Finding a target mean nearest-neighbour distance among crystals of space group P-4m2

Using PET-MAD-S 1.6 in UPET, we calculate the mean nearest-neighbour distance of 12 crystals of space group P-4m2 one at a time until one reaches 2.4491 Å, within 0.0300 Å.

For each candidate, the table gives the known mean atomic mass.

\begin{tabular}{lr}
\hline
candidate & mean atomic mass (u) \\
\hline
Cd2PbP2 & 98.79 \\
CdPbTe2 & 143.70 \\
AlInBi2 & 139.94 \\
Ca2Ge3Pb3 & 114.96 \\
ZnGeAs2 & 71.96 \\
HfTiS4 & 59.10 \\
Li4Ti2SiGeO10 & 21.34 \\
CsYCdN2 & 72.45 \\
Mg4Te3S & 64.01 \\
Cs2Pb2I3Cl3 & 116.73 \\
HgCdTe2 & 142.05 \\
Al2GaInSb4 & 90.69 \\
\hline
\end{tabular}

For crystals of space group P-4m2, earlier results link a higher mean atomic mass to a larger mean nearest-neighbour distance in most cases. We let this steer the search.

1. Our first choice, Ca2Ge3Pb3, yields 3.2305 Å.
2. We need a lower value, so we choose Li4Ti2SiGeO10, with a lower mean atomic mass of 21.34 u. Its result is 1.7707 Å.
3. Joining the last two results with a straight line, we expect the target near a mean atomic mass of 64.85 u. The nearest candidate left is Mg4Te3S, with 64.01 u. It yields 2.6824 Å.
4. Linear estimate: a mean atomic mass of about 53.09 u. Among the remaining crystals, HfTiS4 (59.10 u) comes nearest, and its result is 2.4396 Å.

So this is the crystal we want. The search takes four runs in total.